The task is to find the thickness of a film with (110) faces at which RuSi (CsCl type) has a surface energy of 1.538 J/m², to within 0.008 J/m². The calculations use PET-OMat-S in UPET. Our choice is restricted to 4.2, 6.2, 8.3 and 10.4 Å, because these are the only settings at which a run can be done.

We start at 8.3 Å and obtain 1.562 J/m². Since the result is too high and one run gives no direction, we add a run at 4.2 Å. It gives 1.755 J/m². The last step went the wrong way, so we turn to 10.4 Å, on the other side. This gives 1.543 J/m². With this, we are within the tolerance of the target, and no further runs are needed.